**Which of the crystals of space group R3m has the wanted minimum direct gap**

Which of 14 crystals of space group R3m has a minimum direct gap of 2.44 eV, within 0.10 eV? I calculated the minimum direct gap for one candidate at a time, using PBE in GPAW. Structure relaxation was done earlier, with PBEsol.

The table gives the known mean atomic mass of each candidate.

| candidate | mean atomic mass (u) |
|---|---|
| HfTiPb2O6 | 74 |
| Al2Ga2SbAs3 | 67 |
| MgZnSeS | 50 |
| BaSrTi2O6 | 42 |
| HfSi3O8 | 33 |
| AlBAs2 | 47 |
| Ge2TeS | 76 |
| Ag4Bi4Se7S | 116 |
| AlInP2 | 51 |
| GaAlN2 | 31 |
| ZnHgSeS | 94 |
| BeCdSeS | 58 |
| CaTi2PbO6 | 44 |
| NaBiSeS | 86 |

Earlier results for crystals of space group R3m show that those with a higher mean atomic mass mostly have a smaller minimum direct gap. I used this to choose the candidates. For BeCdSeS, the first candidate, the result is 1.97 eV. The result is below the target, so I took AlBAs2, with a lower mean atomic mass of 47 u. It gives 0.55 eV. Contrary to expectation from mean atomic mass, the result for AlBAs2 lies further from the target. The search continues with another candidate. Since the value is too low, the next choice is GaAlN2, whose mean atomic mass is lower at 31 u. The result is 2.79 eV. A straight line through the last two results puts the target at a mean atomic mass of about 34 u. Of those left, HfSi3O8 comes nearest (33 u), and it gives 4.55 eV. Against the rule of thumb, HfSi3O8 moved the value away from the target. The mean atomic mass evidently does not decide alone. I continued from there. Since the value is too high, the next choice is CaTi2PbO6, whose mean atomic mass is higher at 44 u. The result is 2.50 eV. This is the crystal I was looking for, so the search ends here.